A search of crystals that contain selenium for a given band gap

Which of 11 crystals that contain selenium has a band gap of 1.38 eV, within 0.20 eV? To find out, the band gap was calculated for one candidate after another with TASK in VASP 6.6.1. The crystal structures had already been relaxed with r2SCAN before these calculations were done.

The table below gives the mean atomic mass of every candidate, which was known beforehand.

| candidate | mean atomic mass (u) |
|---|---|
| Zn3Cd3Se2S4 (P3m1) | 68.30 |
| Mg2Zn3SeS4 (I-4m2) | 45.20 |
| MgHg2Se2S (P3m1) | 102.58 |
| MgSe (wurtzite) | 51.64 |
| LaSeO (Cmce) | 77.96 |
| SeO2 (P2_12_12_1) | 36.99 |
| Hg2TeSe (I-42d) | 151.94 |
| Cu2B2SeS3 (C2) | 40.48 |
| OsSe4 (C2/m) | 101.22 |
| CuSeCN (P6_3mc) | 42.13 |
| HgSe (wurtzite) | 139.78 |

In earlier results for crystals that contain selenium, the mean atomic mass and the band gap mostly move in opposite directions, with a higher mean atomic mass going with a smaller band gap, and this guided the choice. The first candidate is CuSeCN, and its band gap comes out as 2.66 eV. The value is above the target, so the next candidate has a higher mean atomic mass. This is Zn3Cd3Se2S4 (68.30 u), which gives 2.73 eV. For Zn3Cd3Se2S4 the value went the wrong way, which shows that the mean atomic mass does not decide everything. The search carries on from here. Since the result is too high, I moved to OsSe4, whose mean atomic mass is higher at 101.22 u, and this gives 0.00 eV. Based on a straight line through the last two results, the mean atomic mass needed is about 84.58 u. The closest remaining candidate is LaSeO (77.96 u), giving 1.25 eV. Since this is within the tolerance, the search ended here with the crystal that was being looked for, having needed four runs.